**Selection from crystals of space group P31m on the basis of shear modulus**

Which of 12 crystals of space group P31m has a shear modulus of 89 GPa, within 3 GPa? Candidates are calculated one by one, using PET-OMat-S in UPET.

The table below lists the volume per atom of every candidate, as obtained in earlier calculations.

| candidate | volume per atom (Å³) |
|---|---|
| Y3TiCd5Si6 | 22.34 |
| ZnCd5SeS5 | 25.68 |
| Ca3Zn6BiAs3P2 | 21.83 |
| FeCo3Ni3Pd2 | 11.90 |
| Hf2TaSi9C12 | 11.74 |
| Zn3SiGe2C3S3 | 15.13 |
| Si6Ge5Sn | 22.85 |
| Na2Cu3AgCl6 | 23.66 |
| Ta2NbCr3N6 | 12.01 |
| Mg6Te5Se | 33.14 |
| GaIn5P6 | 25.42 |
| Ta2WMo3C3N3 | 10.42 |

For crystals of space group P31m, previous results indicate that the shear modulus is mostly lower where the volume per atom is larger. The choice of the next candidate follows this trend.

We began with GaIn5P6, which gives 34 GPa.

The value falls short of the target. We therefore moved to Zn3SiGe2C3S3, whose volume per atom is smaller at 15.13 Å³, and obtained 72 GPa.

From the last two results, a linear estimate puts the target at a volume per atom of roughly 10.53 Å³. Among those left, Ta2WMo3C3N3 is nearest with 10.42 Å³. It yielded 163 GPa.

The last two results, joined by a straight line, point to a volume per atom of about 14.25 Å³. Ta2NbCr3N6, with 12.01 Å³, is the closest remaining candidate and gives 41 GPa.

The straight line through the two latest results meets the target at a volume per atom of about 11.38 Å³. Among the remaining crystals Hf2TaSi9C12, with 11.74 Å³, is closest, and its result is 90 GPa.

Hf2TaSi9C12 meets the target with 90 GPa, after five runs.